Worked example: which strain along [010] under uniaxial stress yields the wanted band gap for Li12Au4SO11 (Amm2)

Our target is a band gap of 1.740 eV for Li12Au4SO11 (Amm2), with a tolerance of 0.006 eV. The quantity to vary is the strain along [010] under uniaxial stress. Calculations are done with r2SCAN in the unnamed plane-wave code. The crystal structures were relaxed beforehand with PBEsol. Runs are possible only at the settings -0.75, 0, +0.75 and +1.5 %.

Start with a run at +0.75 %. This gives 1.785 eV. We are above the target. To find the direction, we make a second run at −0.75 %. It yields 1.868 eV. From the last two points, a straight line predicts the target at roughly +1.56 %. We choose +1.5 %, which is closest. The result is 1.740 eV. The tolerance is met. The search took three runs.